**Finding the pressure that gives HfTeSe (C2/m) a desired density**

This section seeks the pressure at which HfTeSe (C2/m) attains a density of 7.5 g/cm³, to within 0.1 g/cm³, using r2SCAN+D3(BJ) as implemented in the unnamed code. Calculations are available only at 0, 2, 4 and 6 GPa, so the answer can be given only in terms of these settings.

The first setting tried is 2 GPa, which gives 8.0 g/cm³.

It is established that pressure raises the density. As the value found up to this point is too high, the search continued at 0 GPa, where the calculation gave 7.5 g/cm³. Since this agrees with the target of 7.5 g/cm³ within the tolerance, no further runs are needed.